The aim is to find the biaxial strain in the (001) plane that brings the minimum direct gap of Si2GeN4 (P2_1/m) to 3.681 eV, within 0.010 eV. We answer this with PBE in VASP. The available settings are limited to -2, -1, 0, +1 and +2 %.

At +1 %, the first calculation yields 3.525 eV. This is too low, and a single run does not show which way to go, so we add a run at -1 %. It gives 3.652 eV. The direction is right but the step too small, so the next run uses -2 % and gives 3.679 eV. This satisfies the tolerance, and the search concludes.